The share of Si replaced by Ge giving CoAgSi2 (Pmc2_1) a mean nearest-neighbour distance of 2.350 Å (within 0.004 Å) is sought. Each run uses PBEsol in VASP. Runs are available only at 0, 25, 50, 75 and 100 %.

Start at 0 %. Result: 2.322 Å.
Result of the first run is below the target. That run already sat at the limit of the range, so the search can only move one way. 25 % gives 2.336 Å.
A line through the last two results gives about 50 %. Nearest setting is 50 %, result 2.348 Å.
This is within the tolerance around the target of 2.350 Å, so the search ends here after three runs.